Task: find the share of Hf replaced by Zr at which the density of HfO2 (Pca2_1) reaches 10.09 g/cm³, within 0.20 g/cm³. Calculations use PBEsol in VASP. The calculations cover 0, 25, 50, 75 and 100 %. No other settings are available.

Start at 100 %. Result: 6.07 g/cm³. Run one was made at an extreme setting and came out too low. That leaves settings on one side only. 50 % is next, with a result of 8.35 g/cm³. The step was too small. Going further, to 25 %, gives 9.52 g/cm³. Moving the right way, but not yet there. Next run: 0 %. It gives 10.70 g/cm³. The search ends without a match. 0 % and 25 % are neighbours, and their results bracket 10.09 g/cm³. Both miss the tolerance. The closest is 25 % at 9.52 g/cm³. Linear interpolation puts the target near 13 %.